# The mean nearest-neighbour distance of Si5GeC4 (R3m) as a function of pressure

The goal is a mean nearest-neighbour distance of 1.921 Å for Si5GeC4 (R3m), with a tolerance of 0.001 Å. We vary the pressure and calculate each case with PET-OMat-S in UPET. The choice is restricted. Runs are possible at 0, 2.5, 5 and 7.5 GPa, and not at values in between.

A first calculation at 5 GPa gives 1.929 Å.

Here the result is too high. Since pressure usually brings the atoms closer together, we can tell where to look rather than guess. The next run uses 7.5 GPa, and it yields 1.921 Å. That is close enough to 1.921 Å, and we can stop here.